## Picking a crystal from crystals that contain selenium by its minimum direct gap

Among 10 crystals that contain selenium, we look for one with a minimum direct gap of 1.4 eV, to within 0.1 eV. Calculations use MS2 in VASP, one candidate per run. Below, each candidate appears with its mean atomic mass, which is already known.

| candidate | structure | mean atomic mass (u) |
|---|---|---|
| Zn2SeS | P6_3mc | 60.45 |
| ZnSe | R3m | 72.18 |
| Cs2PbSe3 | C2/m | 118.32 |
| K3NaSe2O6 | P-3 | 32.85 |
| BaTiSe3 | P3m1 | 84.42 |
| Cd4TeSeS2 | Cm | 90.04 |
| Mg2SeS | P-4m2 | 39.91 |
| Mg5PbSe3S3 | Cm | 55.15 |
| Pb2TeSe | Pm | 155.24 |
| Mg4HfTiSe8 | P222_1 | 68.24 |

Among crystals that contain selenium, a higher mean atomic mass has mostly gone with a smaller minimum direct gap in earlier results, and this guides which candidate we try. For K3NaSe2O6, the first crystal calculated, the minimum direct gap is 5.0 eV. The value is above the target. A higher mean atomic mass is therefore sought, and Cs2PbSe3 (118.32 u) is calculated next, giving 1.4 eV. This crystal meets the target, and the search ends after two runs.